For Hf5C4N (R-3m), we want the biaxial strain in the (0001) plane that gives a density of 12.81 g/cm³ within 0.05 g/cm³. Calculations with r2SCAN in VASP settle this. The set of possible settings is limited to 0, +1.2, +2.4 and +3.6 %.

At 0 %, the first result is 12.91 g/cm³. Our value is too high. It is known that stretching a crystal usually lowers its density. Following that, we try +2.4 % and obtain 12.46 g/cm³. The target lies between the results at 0 % and +2.4 %, so we try +1.2 %, which lies between them. It gives 12.68 g/cm³. The search stops without a setting that hits 12.81 g/cm³ within the tolerance. The results for the neighbouring settings 0 % and +1.2 % bracket the target, and 0 % is the closer of the two, at 12.91 g/cm³. A linear estimate places the target at roughly +0.5 %.